Finding the biaxial strain in the (100) plane that gives Al3GaSb3As (Cm) a chosen density

This section looks for the biaxial strain in the (100) plane that gives Al3GaSb3As (Cm) a density of 4.614 g/cm³, allowing a tolerance of 0.010 g/cm³. The calculations were carried out with PET-OMAD-S in UPET 0.3.1. It should be said that runs could only be carried out at -2, -1, 0, +1 and +2 %, and no intermediate settings were considered.

I started at +1 %, which gives 4.418 g/cm³. It is known that stretching a crystal usually lowers its density. As the result up to this point was too low, this pointed towards 0 %, which gave 4.483 g/cm³. The last two runs, joined by a straight line, point to about -2.0 %. At -2 %, the closest setting to that, the value is 4.617 g/cm³. This is close enough to 4.614 g/cm³ to meet the tolerance, and so the search ended.